We search 11 crystals that contain nitrogen for a band gap of 2.086 eV. The tolerance is 0.090 eV. Candidates are calculated one after the other with r2SCAN in VASP. Structural relaxation was done separately, with PBE. The known mean atomic masses of the candidates are as follows.

```
candidate          mean atomic mass (u)
Al4P3N (P-43m)                    26.86
Hf2TiN3 (C2/m)                    74.48
Zr2N2O (I4/mmm)                   45.29
ScAlInN3 (Imm2)                   38.13
Al3Ga2InN6 (Cm)                   34.94
InN (wurtzite)                    64.41
Sc3AlN4 (P-6m2)                   27.23
ZrNbN2 (P4/mmm)                   53.04
ZrHf2Ti2N5 (R-3m)                 61.40
CrW2N3 (P-6m2)                    76.95
Y5InN6 (C2/m)                     53.62
```

In earlier results for crystals that contain nitrogen, a smaller band gap mostly comes with a higher mean atomic mass. Candidates are chosen with this in mind.

The search begins with Y5InN6, which gives 1.148 eV. Since the value is too low, we try ScAlInN3. Its mean atomic mass of 38.13 u is lower. The result is 2.328 eV. By a straight line through the last two points, the target lies near a mean atomic mass of 41.31 u. We take Zr2N2O, with 45.29 u, and obtain 2.026 eV. The result is close enough to 2.086 eV, so this is the crystal looked for.